We search 9 crystals of three elements for a crystal whose minimum optical phonon frequency is 69 cm⁻¹ to within 5 cm⁻¹. Each candidate is calculated separately with PBEsol, using VASP. Earlier calculations provide the volume per atom of all candidates, listed here.

| candidate | volume per atom (Å³) |
|---|---|
| Ni2AsBr (P-4m2) | 17.9 |
| Mn2CoPt (P4/mmm) | 12.9 |
| HgCdTe2 (P-4m2) | 34.4 |
| Ga2CdS4 (spinel) | 19.9 |
| NaAg3I4 (P-43m) | 35.7 |
| MgCdS2 (R-3m) | 18.6 |
| GaCu6Sb (Pmm2) | 13.1 |
| Sc3InN4 (Pm-3m) | 11.6 |
| Al3P2N (Imm2) | 16.5 |

Among crystals of three elements, a larger volume per atom has mostly gone with a lower minimum optical phonon frequency in earlier results. This guides which candidate to try next.

1. We start with NaAg3I4, which gives 29 cm⁻¹.
2. Since the result is below the target, the next candidate should have a smaller volume per atom. We choose HgCdTe2 (34.4 Å³), which gives 26 cm⁻¹.
3. With HgCdTe2, the result moved the wrong way. The rule of thumb is only a rough guide, and the volume per atom is not all that matters. We carry on. Because the last result is too low, the next choice is MgCdS2, a crystal with a smaller volume per atom (18.6 Å³). It gives 119 cm⁻¹.
4. Because the last result is too high, the next choice is Ga2CdS4, a crystal with a larger volume per atom (19.9 Å³). It gives 68 cm⁻¹.

This crystal therefore meets the target of 69 cm⁻¹, and the search is complete.